The net spin moment per atom of 10 crystals of space group Amm2 is calculated one by one with PBEsol in GPAW 26.7.0 until one comes within 0.060 μB of 1.624 μB. The following table lists the density of states near the Fermi level of each candidate, taken from earlier calculations.

```
candidate,DOS within 0.2 eV of the Fermi level (states/eV per atom)
FeCo2NiB4,0.4
Zr2VRu3Si3,0.6
Co3PtSi4,0.6
Mn2Fe5Ni,1.6
Fe5Co3NiPt,1.1
Co3NiSn2,1.2
ZrCo2SnH6,0.5
Ti3Mn3InP,0.7
TiAl3CoW,0.7
Co3Au3Sn2,1.1
```

For crystals of space group Amm2, earlier results indicate that the density of states near the Fermi level and the net spin moment per atom tend to rise together: a higher density of states near the Fermi level mostly means a larger net spin moment per atom. The choice of candidates follows this.

For the first candidate, Ti3Mn3InP, the calculated net spin moment per atom is 0.112 μB. This is too low, so a crystal with a higher density of states near the Fermi level is next: Co3NiSn2, whose density of states near the Fermi level is 1.2 states/eV per atom. It gives 0.416 μB. With the value too low, a candidate with a higher density of states near the Fermi level follows. Mn2Fe5Ni, whose density of states near the Fermi level is 1.6 states/eV per atom, gives 1.622 μB. Mn2Fe5Ni meets the target with 1.622 μB, after three runs.